HfSiC2 (R3m): finding the share of Hf replaced by Ti that gives a chosen mean nearest-neighbour distance

Which share of Hf replaced by Ti brings the mean nearest-neighbour distance of HfSiC2 (R3m) to 1.942 Å, within 0.002 Å? Calculations with PBE, carried out in GPAW 26.7.0, settle this. Only the settings 0, 33.3, 66.7 and 100 % can be computed.

A first calculation at 66.7 % gives 1.953 Å.

The first result is too high. A second run at 100 % is needed to see the trend, and it gives 1.942 Å. With this result the target is met within the tolerance. In total the search took two runs.